### Finding the share of B replaced by Ga that gives AlB3N4 (Amm2) a chosen lattice parameter b

The goal is the share of B replaced by Ga at which AlB3N4 (Amm2) has a lattice parameter b of 5.386 Å, to within 0.040 Å. Each run uses PET-MAD-S 1.6+D3(BJ) in UPET. Calculations can be done for 0, 33.3, 66.7 and 100 % and for no other setting.

Start at 33.3 %. This gives 5.592 Å. The value is too high, and one point gives no direction. A second run at 66.7 % gives 5.975 Å. A straight line through the last two runs reaches the target near 15 %. The nearest available setting is 0 %, which gives 5.400 Å. This meets the target, 5.386 Å, within the tolerance. The search took three runs.